We want to know at which pressure the maximum zone-centre phonon frequency without LO shift of Zn2InCuSe4 (I-42m) comes to 215.9 cm⁻¹, allowing 0.6 cm⁻¹ either way. PBE calculations in the unnamed code will tell us. The available runs cover 0, 0.5, 1, 1.5 and 2 GPa, and no other settings.

The calculation at 2 GPa comes out at 218.7 cm⁻¹. Our first run sat at the end of the range of settings, and its value came out too high. Only settings on one side remain, so we try 1 GPa next, which gives 212.7 cm⁻¹. A linear estimate based on the last two runs points to about 1.53 GPa. We take the nearest available setting, 1.5 GPa, which gives 215.7 cm⁻¹. The result is within the tolerance, and the search is finished after three runs.